From 13 crystals of space group R-3m, a crystal with a mean nearest-neighbour distance of 3.204 Å, within 0.050 Å, is to be found. Candidates are calculated singly with PBEsol in VASP.

For each candidate, the known mean atomic mass is given in the following table.

\begin{tabular}{lr}
\hline
candidate & mean atomic mass (u) \\
\hline
RbKMn2O3 & 40 \\
B6P & 14 \\
Sc3Ga2N5 & 34 \\
K3NaCuCl6 & 38 \\
GdOF & 64 \\
MnCoPt6 & 161 \\
NdTlTe2 & 151 \\
La2AlFeO6 & 46 \\
KYTe2 & 96 \\
CsLaCl4 & 69 \\
YZrN2 & 52 \\
NaTlO2 & 65 \\
GaHgTe2 & 131 \\
\hline
\end{tabular}

For crystals of space group R-3m, earlier calculations indicate that the mean nearest-neighbour distance is mostly larger where the mean atomic mass is higher. Candidates are selected with this in mind.

The first candidate is NaTlO2, with a mean nearest-neighbour distance of 2.344 Å.

Too low. A higher mean atomic mass is chosen next, that of NdTlTe2 (151 u), which yields 3.197 Å.

The crystal sought is thus identified after two runs.